## Target formation energy within crystals of space group P2/m: candidate search

Sought is the crystal among 9 crystals of space group P2/m with a formation energy of -1.209 eV/atom, within 0.020 eV/atom. The formation energy is calculated one candidate at a time with r2SCAN+D3(BJ) in GPAW 26.7.0. Each candidate is listed below together with its known mean atomic mass.

| candidate | mean atomic mass (u) |
|---|---|
| TaMoSe2S2 | 83 |
| TiPtTe4 | 126 |
| HfPtS4 | 84 |
| ZrHfTaNbSe8 | 98 |
| TaSnS4 | 71 |
| Zr3TaTe8 | 123 |
| ZrHfTi2Se8 | 83 |
| ZrHfTi2S8 | 52 |
| ZrHfTi2Te8 | 116 |

Earlier results for crystals of space group P2/m show that those with a higher mean atomic mass mostly have a higher formation energy. This is used to guide the choice of candidates. Zr3TaTe8 is calculated first, giving -0.888 eV/atom. This is too high, so a crystal with a lower mean atomic mass is taken next: ZrHfTaNbSe8, with 98 u. It gives -1.223 eV/atom. The crystal sought is thus identified after two runs.